The task: among 8 crystals of space group P-6m2 that contain selenium, find a crystal with a maximum zone-centre phonon frequency without LO shift of 249.4 cm⁻¹, within 7.0 cm⁻¹. SevenNet with SevenNet-l3i5 calculates one candidate after another. Each candidate comes with a known mean atomic mass, as listed below:

| candidate | mean atomic mass (u) |
|---|---|
| Cu3Te2Se | 87.47 |
| TaPbSe2 | 136.52 |
| Ti2Se2O | 53.94 |
| AlGaIn2Se6 | 80.02 |
| Pd2TeSe | 104.85 |
| Na2LiCuSe2 | 45.73 |
| Cu3SeS2 | 55.62 |
| Cu3SeO2 | 50.27 |

To choose among the candidates, the search uses what earlier results show for crystals of space group P-6m2 that contain selenium, namely that a higher mean atomic mass mostly comes with a lower maximum zone-centre phonon frequency without LO shift.

The first candidate, AlGaIn2Se6, gives 331.7 cm⁻¹. The result lies above the target. We therefore turn to Pd2TeSe, whose mean atomic mass of 104.85 u is higher, and obtain 248.0 cm⁻¹. So the search ends here, with the crystal it looks for.